Using SIESTA at the LDA level, we search for the biaxial strain in the (11-20) plane that brings the strain normal to the plane of GaBP2 (P3m1) to 0.8 % within 0.1 %. The accessible settings are limited to -1.6, -0.8, +0.8 and +1.6 %.

A first calculation at +0.8 % returns -0.4 %.

At this stage the result is too low. It is known that a crystal that is stretched in a plane usually gets thinner across it. The search therefore moves to -0.8 %, which yields 0.4 %.

From a straight line through the two latest results, the target lies near -1.60 %. We use -1.6 %, the closest setting, and obtain 0.9 %.

This lies within the tolerance of the target, so the search ends after three runs.